Which of 14 crystals that contain tin reaches a Young's modulus of 108.4 GPa, within 7.0 GPa? To answer this, the Young's modulus is computed with MACE-MPA-0+D3(BJ) in MACE for one candidate at a time. Each candidate's formation energy has been calculated before, and the table below summarizes these results.

```
candidate                  formation energy (eV/atom)
Sn3Se5S (Cm)                                   -0.435
Sn3Se2S4 (P-1)                                 -0.509
La2CdSnO6 (P2_1/c)                             -2.660
Li8SnO6 (P6_3cm)                               -2.031
MgSn3O4 (Pmm2)                                 -1.713
ZnSnO3 (R3m)                                   -1.610
ZrTiSn2S8 (P2)                                 -0.978
VSnS4 (P3m1)                                   -0.645
CaSn3Se2S2 (P4/mmm)                            -0.929
SrSnO3 (cubic perovskite)                      -2.469
GeSn2Se6 (C2/m)                                -0.332
GeSnSe4 (C2/m)                                 -0.297
HfSnO4 (Pmn2_1)                                -2.838
Na2ZnSnO4 (C222_1)                             -1.749
```

In earlier results for crystals that contain tin, crystals whose formation energy is higher mostly have a Young's modulus that is lower, which serves as a guide for the selection.

Beginning with Na2ZnSnO4, the workflow obtains a Young's modulus of 39.2 GPa. Since the result lies below the target, a crystal with a lower formation energy is taken next: La2CdSnO6, at -2.660 eV/atom, which gives 133.3 GPa. The linear estimate from the last two results is a formation energy of about -2.419 eV/atom. Among those left, SrSnO3 lies closest (-2.469 eV/atom) and gives 222.5 GPa. Here the rule of thumb fails: SrSnO3 moves the result away from the target, showing that the formation energy alone does not determine it. The workflow continues with another candidate. Since the result lies above the target, a crystal with a higher formation energy is taken next: Li8SnO6, at -2.031 eV/atom, which gives 114.1 GPa. Since the result lies within the tolerance around the target of 108.4 GPa, this crystal is the one sought, and the search is complete.